### Locating a given effective electron mass among crystals of space group R3m

This entry documents a search among 10 crystals of space group R3m for an effective electron mass of 0.090 mₑ (tolerance 0.020 mₑ), evaluating candidates individually with LDA in SIESTA 5.4.2. The geometries used here were obtained from an earlier relaxation with PBEsol.

The table below lists, for each candidate, the band gap obtained in earlier calculations.

| candidate | band gap (eV) |
|---|---|
| Sn4SeS7 | 0.7 |
| Al2AsP | 1.3 |
| Al2SbAs | 0.4 |
| K2TeI3Cl3 | 1.7 |
| Zn4CdS5 | 1.6 |
| Zn4CdTe5 | 0.9 |
| Rb2TeI3Cl3 | 1.7 |
| Mg4Cd3Se3S4 | 1.3 |
| BaSr2Zr2Nb2O12 | 2.0 |
| Cs2TeI3Cl3 | 1.8 |

The choice of candidate is guided by earlier results for crystals of space group R3m: where the band gap is larger, the effective electron mass is mostly larger as well.

1. The first candidate is Rb2TeI3Cl3, with an effective electron mass of 0.450 mₑ.
2. As the result exceeds the target, the next candidate should have a smaller band gap. Sn4SeS7, with 0.7 eV, yields 0.367 mₑ.
3. To bring the result down, a crystal with a smaller band gap is chosen, namely Al2SbAs at 0.4 eV, and it yields 0.093 mₑ.

With this result the target of 0.090 mₑ is met within the tolerance, and this crystal is therefore the answer.